We ask at which pressure the minimum direct gap of ZnS (zinc blende) reaches 3.777 eV, within 0.020 eV. G0W0@PBE calculations in VASP answer this. All geometries had been optimized with PBEsol before this work. Calculations are available only at 0, 2.5, 5, 7.5 and 10 GPa.

We start at 0 GPa. This gives 3.387 eV. The search began at an end of the available settings. That result falls short of the target. The next candidate is 2.5 GPa, on the only side left. It yields 3.530 eV.

Drawing a straight line through the last two results points to about 6.8 GPa. At the nearest setting, 7.5 GPa, the result is 3.770 eV. This is within the tolerance of the target, so the search stops.